# Searching films that contain antimony for a wanted ionisation energy

Take 9 films that contain antimony. We look for an ionisation energy of 5.143 eV, with a tolerance of 0.040 eV. We calculate one crystal after another with PBEsol in VASP. First, the known values. Earlier calculations give each candidate's band gap, as listed here.

| candidate | crystal structure | film | band gap (eV) |
|---|---|---|---|
| NaSbO3(11-20) | R-3 | 10.7 Å | 2.1 |
| Bi2Sb2Te3S3(010) | Cm | 4.1 Å | 1.4 |
| KMgSb(10-10) | P6_3mc | 4.2 Å | 0.9 |
| BiSbTe2Se(010) | Cm | 4.2 Å | 1.2 |
| CaZnCdSb2(11-20) | P3m1 | 9.1 Å | 0.7 |
| In2SbAs(11-20) | P3m1 | 4.4 Å | 1.5 |
| In3SbAsP(010) | Imm2 | 8.7 Å | 0.6 |
| Al4InSb5(11-20) | R3m | 4.4 Å | 1.3 |
| Al2Ga3Sb4As(010) | Cm | 8.6 Å | 0.6 |

Earlier results give us a hint for films that contain antimony. Those with a larger band gap mostly have a higher ionisation energy as well. We let this guide the choice.

The search begins with Bi2Sb2Te3S3(010). Its ionisation energy is 5.025 eV.

The value is below the target. Next comes a crystal with a larger band gap: In2SbAs(11-20), at 1.5 eV. Its result is 5.146 eV.

That result falls inside the tolerance. The search ends here with this crystal, after two runs.